## Locating a target minimum direct gap among crystals of three elements

The question is which of 8 crystals of three elements has a minimum direct gap of 2.164 eV, within 0.200 eV. The minimum direct gap is calculated with PBEsol in the unnamed code, one candidate at a time. For each candidate the formation energy is known from earlier calculations and appears in the following table.

```
candidate         structure  formation energy (eV/atom)
Si3SnO8                P3m1                     -2.3766
RbZnF3     cubic perovskite                     -2.5426
Sr2ClF3                 R3m                     -3.5647
Cu2SiS3              Cmc2_1                     -0.4993
HfNiSi         half-Heusler                     -0.8424
Zn8Se3S5               P3m1                     -0.7578
Al3InN4              I4/mmm                     -0.7882
Ga3In2P5              I-4m2                     -0.3052
```

Since earlier results for crystals of three elements mostly pair a higher formation energy with a smaller minimum direct gap, the search is steered accordingly. Starting with Sr2ClF3, the result is 5.895 eV. Since the result is too high, HfNiSi is taken next, with its higher formation energy of -0.8424 eV/atom. It gives 1.106 eV. This result is too low, so a crystal with a lower formation energy is taken next: Si3SnO8, with a formation energy of -2.3766 eV/atom. It gives 3.224 eV. No untried candidate has a formation energy between -2.3766 eV/atom and -0.8424 eV/atom, the interval indicated by the results and by the rule guiding the search. The search therefore stops, with the 1.106 eV of HfNiSi as the nearest result.